**The strain along [111] under uniaxial stress needed for a target basal-plane lattice thermal conductivity at 300 K in Li2Se (antifluorite)**

Goal: find the strain along [111] under uniaxial stress that brings the basal-plane lattice thermal conductivity at 300 K of Li2Se (antifluorite) to 10.7 W/(m K), give or take 0.1 W/(m K). Method: PBEsol, code: GPAW 26.7.0. Only -2, -1, +1 and +2 % are available as settings for a run.

The first run, at -1 %, gives 11.6 W/(m K). That is too high, and a single run does not tell us which way to go, so we make a second run at +2 %. It gives 9.9 W/(m K).

Fitting a straight line to the last two runs gives an estimate of about +0.6 %. We take +1 %, as close as we can get, and obtain 10.7 W/(m K). This is within the tolerance, and the search is complete after three runs.